### Finding the pressure that gives Al2CoNi (P4/mmm) a chosen change in volume per atom

We want to find the pressure at which Al2CoNi (P4/mmm) has a change in volume per atom of -3.28 %, give or take 0.10 %. To do so, we run calculations with PBE in CP2K 2026.2. Only the following settings can be computed: 1.5, 3, 4.5 and 6 GPa.

The first run, at 4.5 GPa, gives -2.50 %. That is too high, and a single run does not show which way to move, so a second run is made at 6 GPa. It gives -3.27 %. This result is within the tolerance, which brings the search to an end.